Selecting from crystals that contain lithium on the basis of mean nearest-neighbour distance

Among 13 crystals that contain lithium, the aim is to find one with a mean nearest-neighbour distance of 3.057 Å, within 0.040 Å, by calculating the mean nearest-neighbour distance with PBE in VASP for one candidate after another. Listed below is the mean atomic mass of every candidate, which is known in advance.

```
candidate	mean atomic mass (u)
LiFeSi2 (Cmcm)	29.7
LiCu2 (CdI2 type)	44.7
Li7AuO4 (R-3m)	25.8
NaLiTiCoO4 (Cm)	25.1
Li2H2SO (Pm)	10.7
Cs2LiAlI6 (P4/mmm)	106.1
Li2VCo3O8 (R3m)	26.4
LiO (P6_3/mmc)	11.5
Li4SiSnP4 (Amm2)	29.8
BaNaSrLiH6 (F-43m)	26.1
NaLiNbSe2 (P3m1)	56.2
Li8CoO6 (P6_3cm)	14.0
CaLi2PbO4 (I-42m)	40.6
```

Among crystals that contain lithium, a higher mean atomic mass has mostly gone with a larger mean nearest-neighbour distance in earlier results, and this guides the search. To begin with, LiFeSi2 is calculated and yields 2.397 Å. Next, because the value is too low, comes LiCu2, whose mean atomic mass of 44.7 u is higher. Its result is 2.589 Å. With the result below the target, NaLiNbSe2 is chosen for its higher mean atomic mass of 56.2 u. It gives 2.687 Å. A straight line through the last two results puts the target at a mean atomic mass of about 99.6 u. Of those left, Cs2LiAlI6 comes nearest (106.1 u), and it gives 3.054 Å. Since this is within the tolerance of the target value, this crystal is the one that was looked for, found after four runs.